The following question is considered: which of 11 crystals that contain nickel has a maximum atomic spin moment of 1.818 μB, within 0.100 μB? The maximum atomic spin moment is obtained with WC in FLEUR, one candidate after another. The geometries had been obtained in advance by relaxation with PBE. The table below lists the density of states near the Fermi level of the candidates, as obtained in earlier calculations.

| candidate | DOS within 0.2 eV of the Fermi level (states/eV per atom) |
|---|---|
| Fe3NiB4 (Pm) | 0.6 |
| MnNi (P4/mmm) | 0.7 |
| NiPdPt2 (Pmmm) | 1.6 |
| Fe3Ni (Cu3Au type) | 1.3 |
| Mn2NiAuBi2 (R3m) | 0.2 |
| Co2NiPt (P4/mmm) | 1.1 |
| FeNiPdPt (Pmmm) | 0.9 |
| Fe2CoNi (R3m) | 1.2 |
| CoNi2Pt (P2/m) | 1.4 |
| FeCoNi2B2 (Fmm2) | 0.9 |
| MnGaNi2 (Heusler) | 0.7 |

The choice is guided by a trend seen in earlier results for crystals that contain nickel: among them, a higher density of states near the Fermi level mostly goes with a smaller maximum atomic spin moment. The search begins with Fe3Ni, and its maximum atomic spin moment is found to be 2.534 μB. A crystal with a higher density of states near the Fermi level is needed because the last value is too high. The choice falls on NiPdPt2 (density of states near the Fermi level 1.6 states/eV per atom), which gives 0.809 μB. A straight line through the last two points meets the target at a density of states near the Fermi level of about 1.4 states/eV per atom. The candidate nearest to this among those left is CoNi2Pt (1.4 states/eV per atom), which gives 1.798 μB. This crystal meets the target of 1.818 μB within the tolerance and is thus the one that was sought. The search required three runs.